This record asks which of 14 crystals of two elements has a density of 5.2 g/cm³, to within 0.4 g/cm³. The density is calculated for one candidate at a time with BLYP in the unnamed plane-wave code. The mean atomic mass of each candidate is already known and is listed below.

```
candidate         mean atomic mass (u)
CuS (rock salt)                  47.80
OsSi (CsCl type)                109.16
LaBi (rock salt)                173.94
PbTe (rock salt)                167.40
KBr (CsCl type)                  59.50
SiC (P6_3mc)                     20.05
MgC2 (P4_2/mnm)                  16.11
MoP (WC type)                    63.46
LuN (rock salt)                  94.49
ZrS (rock salt)                  61.64
SiO2 (P4_12_12)                  20.03
KI (rock salt)                   83.00
SrTe (rock salt)                107.61
BeNi (CsCl type)                 33.85
```

Among crystals of two elements, a higher mean atomic mass has mostly gone with a higher density in earlier results. The search used this as a guide.

First candidate: LaBi, 7.4 g/cm³.

With the result too high, the next choice is OsSi, which has a lower mean atomic mass (109.16 u). The calculation gives 13.4 g/cm³.

The rule of thumb fails for OsSi: its result is further from the target than before. Mean atomic mass therefore cannot be the only factor, and the search continues. As the result exceeds the target, the next candidate has a lower mean atomic mass. MgC2 (16.11 u) yields 2.0 g/cm³.

Draw a straight line through the last two results. It reaches the target near a mean atomic mass of 42.23 u. The closest remaining candidate is CuS (47.80 u), and it gives 5.0 g/cm³.

As this is close enough to the target of 5.2 g/cm³, no further crystals were examined.